Finding the biaxial strain in the (0001) plane at which La2O3 (P-3m1) reaches a set volume per atom

I want the biaxial strain in the (0001) plane at which La2O3 (P-3m1) has a volume per atom of 16.107 Å³, to within 0.020 Å³. The runs are PET-MAD-S 1.6+D3(BJ) calculations in UPET 0.3.1. My calculations are restricted to -3, -2, -1 and 0 %, so the answer has to come from those runs.

First run at −1 %: 15.992 Å³. Stretching a crystal usually gives it more volume. With the current value too low, that points me to 0 %, and the run there gives 16.108 Å³.

Close enough to 16.107 Å³. I stop the search after two runs. Interpolated between the runs, the value would be exactly 16.107 Å³ at roughly −0.01 %.